**Finding the pressure that gives Sn (diamond) the wanted density**

We look for the pressure that brings the density of Sn (diamond) to 5.82 g/cm³, with a tolerance of 0.01 g/cm³. The calculations use GFN1-xTB as implemented in tblite 0.8.0. The choice is restricted to the settings 0, 0.5, 1 and 2 GPa, since runs are possible at these values only.

The search begins at 0 GPa, with a result of 5.72 g/cm³. So far the value is too low. Since pressure raises the density, the next run moves to the side that this points to, with 0.5 GPa, and gives 5.77 g/cm³.

A straight line through the last two runs reaches the target at about 1.00 GPa. The nearest available setting is 1 GPa, which gives 5.82 g/cm³. Since this lies within the tolerance, no further runs are needed.

Here are all of the runs from this part, in the order in which they were made.

```
pressure (GPa),density (g/cm³)
0,5.72
0.5,5.77
1,5.82
```